The aim is to find the thickness of a hydrogen-capped film with (001) faces at which Si (diamond) has a band gap of 0.80 eV, to within 0.05 eV. Each trial setting is calculated with LDA using SIESTA 5.4.2. Runs are available at 5.4, 10.9, 16.3 and 21.8 Å and at no other settings.

The first run, at 5.4 Å, gives 1.83 eV. With the first run at a limit of the range and its value too high, the remaining choices all lie on one side. The run at 16.3 Å yields 0.80 eV. This is within the tolerance, so the search is complete.